Tuning the band gap of Al2O3 (R-3c) by varying the share of Al replaced by Ga

This search looked for the share of Al replaced by Ga that gave Al2O3 (R-3c) a band gap of 8.191 eV, within 0.200 eV. The band gap was calculated with HSE06, using VASP. The atomic positions and cell shapes came from an earlier relaxation with r2SCAN. Because runs were possible at 0, 25, 50, 75 and 100 % only, the search was restricted to this set of settings.

The search began at 75 %, with a result of 5.212 eV. The value was below the target. Since one run could not show the direction, a second run was made at 25 %, which gave 6.815 eV. Since the last step moved toward the target without reaching it, the next run was made further on, at 0 %, and gave 8.135 eV. This result was close enough to the target of 8.191 eV, and the search was stopped after three runs.